Our task is to find a crystal. It should have an ionisation energy of 4.6 eV, within 0.2 eV. The candidates are 11 films with (11-20) faces, and we calculate them one by one with HSE06 in the unnamed plane-wave code. Earlier calculations give the mean nearest-neighbour distance of each candidate. The table below lists these values.

| candidate | crystal structure | film | mean nearest-neighbour distance (Å) |
|---|---|---|---|
| ZnInAsSe(11-20) | R3m | 12.5 Å | 2.493 |
| ZrGe2O6(11-20) | P-31m | 9.8 Å | 1.863 |
| BaNiF6(11-20) | R-3m | 7.3 Å | 1.887 |
| Zn2BeTeSe2(11-20) | P3m1 | 9.9 Å | 2.341 |
| La2MgHfO6(11-20) | R-3 | 11.4 Å | 2.091 |
| ZnAlPS(11-20) | R3m | 9.6 Å | 2.300 |
| Mg2Zn3TeSe4(11-20) | R3m | 8.2 Å | 2.473 |
| CsIBr2(11-20) | R-3m | 9.6 Å | 2.967 |
| ZrZnN2(11-20) | P3m1 | 4.9 Å | 1.941 |
| Y2ZnNiO6(11-20) | R-3 | 10.9 Å | 1.932 |
| BaMg2As2(11-20) | P-3m1 | 13.4 Å | 2.777 |

For films with (11-20) faces, a larger mean nearest-neighbour distance mostly goes with a lower ionisation energy. Earlier results show this. It helps us pick the next candidate. We start with Zn2BeTeSe2(11-20). The calculation gives 6.1 eV. The result is above what we want. We turn to BaMg2As2(11-20), which has a larger mean nearest-neighbour distance of 2.777 Å. Its calculation gives 4.4 eV. This is the crystal we were looking for. The search stops here.